Determination of the pressure at which Pd (fcc) reaches a target density

Target: density of Pd (fcc) equal to 12.00 g/cm³, tolerance 0.06 g/cm³. Variable: pressure. Method: PET-OMat-S. Program: UPET. Runs are available only at the following settings: 0, 5, 10 and 20 GPa.

First run: setting 5 GPa, result 11.87 g/cm³. The current result is too low. It is known that pressure raises the density. Accordingly, 10 GPa is chosen next. Result: 12.18 g/cm³. Between 5 GPa and 10 GPa, two neighbouring settings, the computed value passes through the target of 12.00 g/cm³. Neither run lies within the tolerance, however. The nearest value, 11.87 g/cm³, belongs to 5 GPa. A linear fit through both results reaches the target at about 7.1 GPa.